This section describes a search for the pressure that brings the lattice parameter c of HfO2 (P4_2/nmc) to 5.000 Å, within 0.010 Å. All runs use MACE-MPA-0+D3(BJ) in MACE. Runs can be carried out at 0, 5, 10, 15 and 20 GPa only.

At 0 GPa, the starting point, the calculation returns 5.181 Å. The present value is too high. As pressure usually shortens the lattice parameters, the appropriate next setting is 5 GPa. The calculation at this setting gives 5.114 Å.

From the last two points, a linear estimate puts the target at roughly 13.5 GPa. Using 15 GPa, the nearest available setting, the calculation gives 4.999 Å. This is sufficiently close to 5.000 Å, and the search concludes at this point.